We look for the strain along [11-20] under uniaxial stress at which CdSe (wurtzite) has a mean nearest-neighbour distance of 2.6065 Å (to within 0.0006 Å), using Stillinger-Weber in LAMMPS 22 Jul 2025. Runs can be performed at -1.5, 0, +1.5 and +3 %, but not at any intermediate setting.

Starting at 0 %, we obtain 2.6197 Å.

Given that stretching a crystal usually moves its atoms apart, we step from a result that is too high to −1.5 %. There we find 2.6069 Å. The result falls within the tolerance, and no further runs are needed.